At what pressure does Ga2SeS2 (P-3m1) attain a change in volume per atom of -4.69 %, to within 0.20 %? Calculations with PBE+D3(BJ) in GPAW are used to answer this. Within this study, a crystal can be evaluated at 0.5, 1, 1.5 and 2 GPa only.

The search begins at 1 GPa, where the result is -2.54 %. This is above the target, and a single run does not show in which direction to move. A second run is therefore made at 1.5 GPa, giving -3.55 %. A linear estimate from the two latest runs gives approximately 2.06 GPa. The nearest available setting is 2 GPa, where the result is -4.59 %. The result lies within the tolerance, so the search is concluded.

For reference, all runs discussed so far are collected below, in chronological order.

```
pressure (GPa)  change in volume (%)
1                              -2.54
1.5                            -3.55
2                              -4.59
```